This section determines the pressure at which the mean nearest-neighbour distance of TiNiSi (Pnma) equals 2.343 Å to within 0.002 Å, using PBEsol calculations in VASP 6.6.1. The set of settings at which runs are possible is limited to 0, 3, 6 and 9 GPa.

The search begins at 0 GPa, where the value is 2.376 Å. The current value is too high. It is known that pressure usually brings the atoms closer together. The search therefore moves to 3 GPa, which yields 2.364 Å. A straight line through the last two runs reaches the target at about 8.2 GPa. The nearest available setting, 9 GPa, gives 2.342 Å. This value meets the target of 2.343 Å within the tolerance, and no further run is needed.

A complete record of the runs described above, in the order in which they were made, is given in the following table.

| pressure (GPa) | mean nearest-neighbour distance (Å) |
|---|---|
| 0 | 2.376 |
| 3 | 2.364 |
| 9 | 2.342 |